# Which of the crystals that contain silicon has the formation energy we want

The question is which of 11 crystals that contain silicon reaches a formation energy of −0.9396 eV/atom, give or take 0.0400 eV/atom. Each candidate gets its own PBEsol calculation in GPAW. Here is the volume per atom of each candidate, from earlier calculations:

| candidate | structure | volume per atom (Å³) |
|---|---|---|
| HfSi4GeN8 | Pm | 11.8 |
| SiGeSn | P3m1 | 25.6 |
| Sc2Pt3Si2 | Pbam | 15.8 |
| TiNbSi4 | P2_1/m | 14.3 |
| SiSn | Pm | 26.7 |
| ZrWSi2 | Pmmm | 15.7 |
| TiTaSiGe | Pm | 15.4 |
| CoRuSi4 | R-3m | 13.7 |
| W2MoSi3Ge3 | Cm | 14.1 |
| Si3Ge | P2/m | 20.7 |
| Si11GeSn2C2 | Cm | 18.7 |

Looking at earlier results for crystals that contain silicon, we see that a larger volume per atom usually comes with a higher formation energy. That tells us where to look. We start with TiTaSiGe, and its formation energy comes out at −0.5271 eV/atom. Too high. Next is HfSi4GeN8, whose volume per atom is smaller at 11.8 Å³, and it gives −0.9555 eV/atom. This one meets the target of −0.9396 eV/atom within the tolerance, which makes it the crystal we were after.